Using GPAW at the PBE level, we search for the biaxial strain in its plane at which CdF2 (single layer) attains an electron affinity of 4.90 eV, to within 0.01 eV. Runs are available exclusively at 0, +1, +2 and +3 %, and no intermediate settings were examined.

Starting at 0 %, we obtain 4.94 eV. The starting setting lay at the end of the available range and produced a value that was too high. Only settings on one side are thus admissible, and +1 %, tested next, gives 4.90 eV. The result agrees with 4.90 eV to within the tolerance, so the search ends here, after two runs in total.